Tuning the band gap of LaNbO4 (I4_1/a) through the biaxial strain in the (001) plane

The aim of this part of the work was to locate the biaxial strain in the (001) plane for which the band gap of LaNbO4 (I4_1/a) equals 4.08 eV within a tolerance of 0.01 eV. The calculations were carried out with PBEsol in Quantum ESPRESSO 7.5. Since runs are possible only at -3, -1.5, 0, +1.5 and +3 %, the answer is restricted to these values.

Starting at 0 %, we obtain 4.15 eV.

As this exceeds the target and the direction of the dependence was not yet known, we made a second run at -3 % and obtained 4.20 eV.

A straight line through the last two results reaches the target at about +4.2 %. The nearest available setting is +3 %, which gives 4.05 eV.

The straight line defined by the last two results crosses the target at approximately +1.8 %, so the next run was made at +1.5 %, the nearest available setting. It yields 4.10 eV.

No available setting reached the target of 4.08 eV within the tolerance. Although it lies between the results for the adjacent settings +1.5 % and +3 %, both miss it, with +1.5 % coming closest at 4.10 eV. A straight line between the two results would reach the target at about +2.1 %.

The table below lists all of the runs described above in the order in which they were performed.

```
strain (%)	band gap (eV)
0	4.15
-3	4.20
3	4.05
1.5	4.10
```